**Which biaxial strain in the (001) plane gives BaSrMo2O6 (P4/mmm) the density we want**

Take BaSrMo2O6 (P4/mmm). Which biaxial strain in the (001) plane gives it a density of 7.084 g/cm³, to within 0.020 g/cm³? We'll find out by running PBEsol in VASP. The choices are -3.6, -2.4, -1.2 and 0 %. Those are the only settings we can run.

The first run is at 0 %, and it gives 6.716 g/cm³. Our value is too low. Because stretching a crystal usually lowers its density, the next step is -1.2 %. It gives 6.838 g/cm³. A linear estimate from the last two runs says about -3.6 %. Closest available is -3.6 %. It gives 7.080 g/cm³. That is inside the tolerance. We end the search after three runs.

Here are all the runs, in the order we made them.

\begin{tabular}{lr}
\hline
strain (\%) & density (g/cm³) \\
\hline
0 & 6.716 \\
-1.2 & 6.838 \\
-3.6 & 7.080 \\
\hline
\end{tabular}